Our goal was an ionisation energy of 4.58 eV, within 0.01 eV, for Na2S (antifluorite). The question was which thickness of a film with (110) faces gave this, and we found out by calculation with PBE in VASP 6.6.1. We did not relax the structures in this step. They had already been relaxed with LDA. We could only run calculations at 6.8, 11.3, 15.8 and 20.3 Å, so we limited the search to these settings.

As a starting point we chose 20.3 Å. The result was 4.61 eV.

We had started at one end of the range, and the result there was already too high. Because no setting lay further out on that side, the search could only continue in the other direction. The next run used 11.3 Å and returned 4.57 eV. That result fell within the tolerance of the target, and we ended the search after two runs.